# HgS (wurtzite): the thickness of a film with (10-10) faces required for a prescribed ionisation energy

For HgS (wurtzite), we searched for the thickness of a film with (10-10) faces yielding an ionisation energy of 5.753 eV within 0.004 eV, with each run calculated at the r2SCAN level in GPAW. Runs can be carried out only at 3.6, 7.2, 10.8 and 14.4 Å, with no intermediate settings.

A first calculation at 3.6 Å gives a value of 5.575 eV.

With the first run placed at one end of the range of settings and its result too low, all remaining candidates lie on a single side. Among them, 10.8 Å comes next, and it gives 5.762 eV.

Because the target lies between the values found at 3.6 Å and 10.8 Å, a run at 7.2 Å, between these settings, followed and gave 5.752 eV.

With this result inside the tolerance, the search stops, having taken three runs in total.